The task is to find the biaxial strain in the (0001) plane that puts the volume per atom of Zr2HfCrN4 (R3m) at 11.03 Å³, with a tolerance of 0.03 Å³. We calculate with PBE, using VASP. The available settings are -2, -1, 0, +1 and +2 %. There are no runs at any other setting.

The first calculation, at 0 %, yields 11.15 Å³.

The value so far is too high. Since stretching a crystal usually gives it more volume, the next setting to try is −1 %, on the side that this points to. It gives 11.03 Å³.

That is close enough to 11.03 Å³, within the tolerance, so the search ends after two runs.